The runs below seek the biaxial strain in the (0001) plane at which Li3N (P6/mmm) has a mean nearest-neighbour distance of 2.010 Å, within 0.002 Å. All of them were carried out with PBEsol in VASP 6.6.1. Because runs are possible only at -2, -1, 0, +1 and +2 %, any setting outside this list lies beyond what the data set can address.

The first run, at 0 %, gives 2.004 Å. The result up to here was too low. Given that stretching a crystal usually moves its atoms apart, the appropriate next setting was +2 %, and it gave 2.023 Å.

A straight line through the last two runs reaches the target at about +0.6 %. The nearest available setting is +1 %, and the run there gives 2.014 Å. Between the neighbouring settings 0 % and +1 % the result passes the target of 2.010 Å, but neither of them lands within the tolerance, and no setting satisfies the search. The nearest result belongs to +1 %, with 2.014 Å. Interpolating linearly between the two gives an estimate of about +0.6 %.